Which of the crystals of three elements has the wanted density

This search looks among 12 crystals of three elements for one with a density of 4.8 g/cm³, within 0.2 g/cm³. Candidates are calculated one by one with r2SCAN0 in the unnamed plane-wave code. For each candidate, the known mean atomic mass is shown in the table.

| candidate | mean atomic mass (u) |
|---|---|
| Cu4SeO (P-43m) | 58 |
| TiPtGe (half-Heusler) | 105 |
| TiPdGe (half-Heusler) | 76 |
| HfSiO4 (I4_1/amd) | 45 |
| HfSnO4 (I4_1md) | 60 |
| MgCdS2 (Cm) | 50 |
| LaVO4 (I4_1/a) | 42 |
| YVO4 (I4_1/a) | 34 |
| GePb4Te5 (R-3m) | 154 |
| LiAlSe2 (I-42d) | 48 |
| Cu8Se3O (F-43m) | 63 |
| Cs2Ge2O3 (R-3m) | 66 |

For crystals of three elements, earlier results link the mean atomic mass and the density. A higher mean atomic mass mostly means a higher density. The choice of candidates follows this rule.

The first candidate is LaVO4. Its density comes out at 5.3 g/cm³. This is too high, so the next candidate has a lower mean atomic mass: YVO4, with 34 u. It gives 4.9 g/cm³. This crystal meets the target. The search took two runs.